### Crystals of space group I-42m screened for maximum atomic spin moment

Which of 13 crystals of space group I-42m has a maximum atomic spin moment of 4.08 μB, within 0.10 μB? The maximum atomic spin moment is calculated with PBE in VASP, one candidate at a time.

The mean nearest-neighbour distance of every candidate has been calculated before. These values appear in the table.

| candidate | mean nearest-neighbour distance (Å) |
|---|---|
| NaMn2InTe4 | 2.780 |
| Ga2NiSe4 | 2.399 |
| La4Mn2FeCoSn4 | 2.862 |
| MnCu2SnTe4 | 2.646 |
| CoCu2SiO4 | 1.811 |
| SrRu2PbO6 | 2.117 |
| YTiAl2O6 | 1.949 |
| LaTiAl2O6 | 1.987 |
| FeCu2GeS4 | 2.298 |
| CaRu2PbO6 | 2.102 |
| CoCu2SiS4 | 2.220 |
| BaRu2PbO6 | 2.148 |
| Cu2HgSnO4 | 2.083 |

Earlier results for crystals of space group I-42m show that a larger mean nearest-neighbour distance mostly goes with a larger maximum atomic spin moment. This guides the choice among these candidates.

The search begins with SrRu2PbO6. The result is 1.23 μB. Too low. Next comes NaMn2InTe4, whose mean nearest-neighbour distance is larger at 2.780 Å. Its result is 4.13 μB. The result matches the target within the tolerance. The search ends with this crystal after two runs.